Which of the crystals that contain iodine has the wanted band gap

The question is which of 11 crystals that contain iodine has a band gap of 1.52 eV to within 0.08 eV. The band gap is obtained candidate by candidate from revPBE calculations in FLEUR MaX-R8.1. The calculations use crystal structures that had already been relaxed with another method, PBE.

The following list gives the known mean atomic mass for all candidates.

| candidate | structure | mean atomic mass (u) |
|---|---|---|
| Cs2HfI6 | Fm-3m | 134 |
| CsTlI3 | cubic perovskite | 144 |
| In3I2Br | P-6m2 | 113 |
| Tl3I2Br | P-6m2 | 158 |
| CuI | wurtzite | 95 |
| Cs2SnI6 | Fm-3m | 127 |
| Cs2TeI6 | Fm-3m | 128 |
| LiNiIO6 | P312 | 32 |
| LaI3 | P6_3/m | 130 |
| AgI | zinc blende | 117 |
| TlI | zinc blende | 166 |

Among crystals that contain iodine, a higher mean atomic mass has mostly gone together with a larger band gap in earlier results. This trend, which we apply only within crystals that contain iodine, guides our choice. LiNiIO6 is calculated first, and its band gap is 1.17 eV. The value is too low. A higher mean atomic mass should help, so we take CuI, whose mean atomic mass is 95 u, and obtain 1.24 eV. That is too low, so the next candidate should have a higher mean atomic mass: AgI, with 117 u, which gives 1.49 eV. This crystal satisfies the target of 1.52 eV, which ends the search.